For AlB3P4 (P-43m), we look for the strain along [111] under uniaxial stress at which the band gap comes to 1.397 eV within 0.020 eV. All runs use HSE06 and are done in VASP 6.6.1. Before these calculations, all structures had been relaxed with LDA. Runs can be done at 0, +1.5, +3 and +4.5 %, but not at any setting in between or beyond.

The first run, at +1.5 %, gives 1.527 eV.
We are above the target, and with only one run we cannot say which way to go. Trying +3 % gives 1.404 eV.
This result is close enough, so no further runs are needed.